The question considered here is at which strain along [1-100] under uniaxial stress the band gap of ScGe2SbSe5 (P3m1) reaches 0.66 eV, to within 0.04 eV. It is answered by calculations with GLLB-SC in GPAW. All structures used here were first relaxed with rev-vdW-DF2. It should be understood that results can be obtained solely at -3, -1.5, 0, +1.5 and +3 %.

The search begins at 0 %, where the value obtained is 0.99 eV. The result lies above the target. To establish which way to move, a second run is made at −3 %, yielding 0.56 eV. The runs at −3 % and 0 % enclose the target. At −1.5 %, lying between these settings, the value is 0.78 eV. For the neighbouring settings −3 % and −1.5 %, the results lie on either side of the target of 0.66 eV. Neither is close enough to it. A linear estimate puts the target at about −2.3 %, and the closest of the available settings is −3 %, which gives 0.56 eV.